Thickness of a film with (110) faces required for a specified density of states near the Fermi level in Ti2AlMo (Heusler)

For Ti2AlMo (Heusler), the thickness of a film with (110) faces is varied until the density of states near the Fermi level equals 0.990 states/eV per atom within 0.030 states/eV per atom. Each run is an LDA calculation in CP2K. The accessible settings are limited to 4.4, 6.7, 8.9 and 11.1 Å.

The search starts at 4.4 Å, which gives 1.546 states/eV per atom. The extreme setting used first gave a value above the target, so the search continues on one side only, with 8.9 Å. The result is 1.003 states/eV per atom. This is within tolerance of the target, and the search ends.